## Target volume per atom in crystals of space group P3m1

Candidates: 11 crystals of space group P3m1. Target volume per atom 22.75 Å³ ± 0.50 Å³. One calculation per candidate, LDA, VASP 6.6.1.

Mean atomic mass of each candidate, already known:

```
candidate    mean atomic mass (u)
Nb2MoCN2                       54
GaB2SbN2                       40
SnSeS                          77
GaAl3N4                        26
Ga5InBi3As3                   110
Al3B3Sb5P                      63
Si3Pb3C2                       91
CuBSe2                         58
TaMoSeS3                       75
Ga3As2N                        62
TaWC2                          97
```

For crystals of space group P3m1, earlier results give a trend: where the mean atomic mass is higher, the volume per atom is mostly larger. The choice of candidates follows this.

Began with GaAl3N4, which gives 10.48 Å³. To bring the result up, SnSeS is calculated next, with a higher mean atomic mass of 77 u. It gives 23.17 Å³. Accepted as the crystal looked for. Total: two runs.